Search over strain along [0001] under uniaxial stress for a given mean nearest-neighbour distance of AlCuO2 (R-3m)

Aim: find the strain along [0001] under uniaxial stress at which the mean nearest-neighbour distance of AlCuO2 (R-3m) reaches 1.890 Å, within 0.002 Å. Calculations with PBEsol in GPAW answer this. Only the settings -2, -1, 0, +1 and +2 % can be computed.

The search starts at 0 %. The result is 1.878 Å. The value so far is too low. Since stretching a crystal usually moves its atoms apart, the next setting is +2 %. It gives 1.904 Å. Drawing a straight line through the last two results points to about +0.9 %. The next run is at +1 %, the nearest possible. It gives 1.891 Å. This matches 1.890 Å within the tolerance. The search stops after three runs.

Below is the full list of runs, in the order they were carried out.

| strain (%) | mean nearest-neighbour distance (Å) |
|---|---|
| 0 | 1.878 |
| 2 | 1.904 |
| 1 | 1.891 |